This search finds the pressure that gives Ag (fcc) a Fermi velocity of 14.425 ×10⁵ m/s, within 0.020 ×10⁵ m/s. Each run is a WC calculation in FLEUR. All calculations use structures previously relaxed with PBEsol. Only the settings 0, 3, 6, 9 and 12 GPa can be computed.

The search starts at 0 GPa, which gives 14.205 ×10⁵ m/s. An extreme setting was tried first and returned a value below the target. The search continues on the one side left, with 3 GPa, which gives 14.317 ×10⁵ m/s. Drawing a straight line through the last two points puts the target near 5.9 GPa. At 6 GPa, the nearest available setting, the value is 14.417 ×10⁵ m/s. That result meets the target of 14.425 ×10⁵ m/s within the tolerance. The search stops after three runs.